# Screening of crystals of space group R32 for longitudinal speed of sound

Which of 12 crystals of space group R32 has a longitudinal speed of sound of 2.722 km/s, within 0.200 km/s? The longitudinal speed of sound is calculated for one candidate at a time with PET-MAD-S 1.6 in UPET.

The candidates, with their known mean atomic mass:

```
candidate    mean atomic mass (u)
TaNb2N3                     68.13
VMo2N3                      47.48
Ba2SrPt3Sb3                145.87
TiNb5N6                     49.70
WMo2C3                      68.63
InAg5                      109.03
HfNb5N6                     60.59
TaV2N3                      54.14
TaMo2N3                     69.15
Ba3SrSi8                    60.36
Si5Sn                       43.19
Lu2Mg                      124.75
```

Earlier results for crystals of space group R32 show that those with a higher mean atomic mass mostly have a lower longitudinal speed of sound, which guides the choice of candidates. The first candidate, Ba3SrSi8, gives a longitudinal speed of sound of 4.866 km/s. The value is too high. Lu2Mg is calculated next, because its mean atomic mass of 124.75 u is higher. The result is 2.769 km/s. This crystal is therefore the one sought, and the search ends.